**Crystals that contain tungsten: which one has the wanted formation energy**

This search covers 16 crystals that contain tungsten. The goal is a formation energy of 0.288 eV/atom, within 0.040 eV/atom. Each candidate is calculated in turn with PET-OMAD-S in UPET.

Previously calculated values of the mean nearest-neighbour distance are shown below. Each row is one candidate.

```
candidate,structure,mean nearest-neighbour distance (Å)
TiTa2W3,P2/m,2.7399
HfWN2,Cm,2.1870
TiTaAlW,F-43m,2.7491
WSb2,I4/mcm,2.8513
WMoN2,Amm2,2.1583
WMo2,Cmcm,2.7148
Hf3W3C5N,P31m,2.2158
TiCuRhW,P4mm,2.5953
TiW7,Pm-3,2.5816
TaNbW2C2N2,Pm,2.1942
Ti3W,R-3m,2.7394
HfWCN,P31m,2.2051
Ta2WC3,C2/m,2.1932
WMoC2,Imm2,2.1845
AgW4,I4/m,2.7203
WSiAs,P4/nmm,2.5585
```

Candidates are chosen with one trend in mind. In earlier results for crystals that contain tungsten, those with a larger mean nearest-neighbour distance mostly show a higher formation energy.

1. For TaNbW2C2N2, the first candidate, the formation energy is −0.752 eV/atom.
2. The value is too low. The next crystal, TiTaAlW, has a larger mean nearest-neighbour distance of 2.7491 Å. The result is −0.090 eV/atom.
3. The result is below the target. The next candidate should have a larger mean nearest-neighbour distance. That is WSb2, at 2.8513 Å, which gives 0.296 eV/atom.

This matches the target of 0.288 eV/atom within the tolerance. The search ends with this crystal.